Locating a target effective electron mass within a set of crystals that contain tin

Calculations with the unnamed plane-wave code at the r2SCAN level were carried out candidate by candidate to find which of 11 crystals that contain tin has an effective electron mass of 0.25 mₑ within 0.01 mₑ.

For each candidate, the table below gives the minimum direct gap obtained in earlier calculations.

| candidate | minimum direct gap (eV) |
|---|---|
| SrSnS2 (P2_1/c) | 1.7 |
| MgAg2SnS4 (I-42m) | 1.0 |
| HfGe2SnO8 (I-4) | 3.2 |
| BaSrHfSnO6 (Pmmm) | 4.4 |
| BaSn2PbO6 (Amm2) | 2.5 |
| GaAgSnS4 (I-4) | 2.0 |
| SnSiO4 (C222_1) | 3.7 |
| Ba2ZrSnO6 (P4/mmm) | 3.3 |
| Sn2CO6 (C222) | 2.4 |
| HfSnO4 (Pmma) | 3.7 |
| SiGe2SnO8 (Cmm2) | 2.7 |

Since earlier results for crystals that contain tin show that a larger minimum direct gap mostly goes with a larger effective electron mass, the candidates are chosen with this in mind.

The first candidate is SiGe2SnO8, with a calculated effective electron mass of 0.28 mₑ.

With the result above the target, we turned to BaSn2PbO6, whose minimum direct gap of 2.5 eV is smaller, and found 0.25 mₑ.

Since this lies within the tolerance, this crystal is the one that was looked for, and two runs were needed in all.